### Finding the biaxial strain in the (100) plane that gives Ti2Fe4SnC (P4/mmm) a target mean nearest-neighbour distance

At what biaxial strain in the (100) plane does the mean nearest-neighbour distance of Ti2Fe4SnC (P4/mmm) reach 2.37 Å, to within 0.01 Å? This is answered with a series of LDA calculations in the unnamed plane-wave code. No intermediate settings are available, as runs are limited to -3.6, -2.4, -1.2 and 0 %.

The first run, at 0 %, gives 2.39 Å. Because stretching a crystal usually moves its atoms apart and the current value is too high, the workflow selects −2.4 % as the next setting. It returns 2.34 Å.

The last two runs, joined by a straight line, point to about −1.0 %. Running at the nearest available setting, −1.2 %, gives 2.37 Å. With 2.37 Å at −1.2 %, the target of 2.37 Å is met and the search stops after three runs.